The aim is to find the share of Sr replaced by Ba at which Sr2ZnS3 (Pnma) has a band gap of 2.453 eV, within 0.020 eV. The band gap is calculated with PBE in GPAW. The available settings are restricted to 0, 12.5, 62.5, 87.5 and 100 %.

The first run, at 12.5 %, gives 2.377 eV. Too low. A second run at 62.5 % is needed to see which way the value moves. It gives 2.185 eV. The last step moved the value away from the target. The next run is at 0 %, on the other side, and gives 2.444 eV. This is within the tolerance of the target, and the search stops after three runs.

The table that follows summarizes every run, in the order in which it was made.

```
share replaced (%)  band gap (eV)
12.5                        2.377
62.5                        2.185
0                           2.444
```